Find the biaxial strain in the (001) plane for which the Fermi velocity of MoGe2 (I4/mmm) equals 3.812 ×10⁵ m/s, within 0.009 ×10⁵ m/s. The calculations use LDA and run in FLEUR. The atomic positions and cells had already been relaxed with PBE. Calculations are available only at -0.5, 0, +0.5 and +1 %.

The first run is at 0 %. It gives 3.926 ×10⁵ m/s.

This is too high. One run does not show which way to go. So a second run is made at +1 %. It gives 3.810 ×10⁵ m/s.

This value is close enough to the target of 3.812 ×10⁵ m/s. The search stops here.

If we interpolate between the runs, the value 3.812 ×10⁵ m/s lies at about +0.983 %.